**Volume per atom of ZnS (zinc blende) as a function of share of Zn replaced by Mg**

Exercise: at which share of Zn replaced by Mg does the volume per atom of ZnS (zinc blende) reach 20.92 Å³, within 0.20 Å³? We answer this with PBEsol calculations in VASP 6.6.1. Consider only 0, 25, 50, 75 and 100 %, since runs at any other setting are not possible here.

At 100 %, the calculation yields 22.53 Å³. The first value is too high, and it was obtained at an end of the range. Only one direction is left. Setting 75 % gives 21.68 Å³. The line through the two most recent results meets the target at roughly 53 %. Rounded to an available setting, this is 50 %, giving 20.84 Å³. The result is within the tolerance of the target value, so no further run is needed. The search took three runs.